Matching a target effective hole mass across crystals that contain selenium

This page follows a search among 15 crystals that contain selenium for an effective hole mass of 0.66 mₑ, within 0.04 mₑ. Each candidate gets its own r2SCAN calculation in the unnamed plane-wave code. Earlier calculations give the band gap for every candidate, as the following table shows.

| candidate | structure | band gap (eV) |
|---|---|---|
| LiInSeS | I2_12_12_1 | 2.404 |
| Tl4SeS3 | Fmm2 | 0.687 |
| CsK3Na4Se4 | P-43m | 2.262 |
| Na4Ag3AuTe2Se2 | Fmm2 | 0.355 |
| Mg2Cd2HgSe5 | C2 | 1.478 |
| MgCdHgSe3 | P3m1 | 0.657 |
| YCuSeO | P4/nmm | 1.767 |
| Cd5Te4Se | R3m | 0.834 |
| Zn2AlAgSe2S2 | Fmm2 | 1.984 |
| Ga2Se2S | Imm2 | 1.801 |
| BeCd2Se2S | I-4m2 | 1.722 |
| Be4CdSe2S3 | R3m | 2.579 |
| MgZnSe2 | R3m | 2.232 |
| ZnAlSbSe | R3m | 0.592 |
| ZnAlPSe | R3m | 2.488 |

Among crystals that contain selenium, a larger band gap mostly goes with a larger effective hole mass, according to earlier results. This guides which candidate we try.

1. First comes LiInSeS, with a result of 0.54 mₑ.
2. Too low, so we pick ZnAlPSe, with a larger band gap of 2.488 eV, and get 0.33 mₑ.
3. The result for ZnAlPSe runs against the rule of thumb, so other factors besides the band gap play a part. We need a higher result, so we take Be4CdSe2S3, with a larger band gap of 2.579 eV. The calculation gives 0.70 mₑ.

That makes this crystal the one we want, and we stop here.